The question here is which of 10 crystals that contain titanium has a density of 12.3 g/cm³, within 0.3 g/cm³. We calculate the density for one candidate at a time, using PBEsol in GPAW.

For every candidate we already know the mean atomic mass, as listed below.

| candidate | structure | mean atomic mass (u) |
|---|---|---|
| TiSe2 | CdI2 type | 68.6 |
| Ti2Co | cubic Laves | 51.6 |
| Ti3In | Fm-3m | 64.6 |
| NaTiO3 | cubic perovskite | 23.8 |
| TiW | Cmmm | 115.9 |
| TiSe | CsCl type | 63.4 |
| Ti3In | Cu3Au type | 64.6 |
| TiO | WC type | 31.9 |
| TiAu | CsCl type | 122.4 |
| Ti3Ni | Cu3Au type | 50.6 |

Among crystals that contain titanium, a higher mean atomic mass mostly goes with a higher density, according to earlier results. This guided which candidate to try next.

First we calculate TiSe2 and obtain 5.5 g/cm³. Since the value is too low, the next choice is TiAu, with a higher mean atomic mass of 122.4 u. Its result is 12.2 g/cm³. The search stops at TiAu, whose result of 12.2 g/cm³ meets the target. It took two runs in all.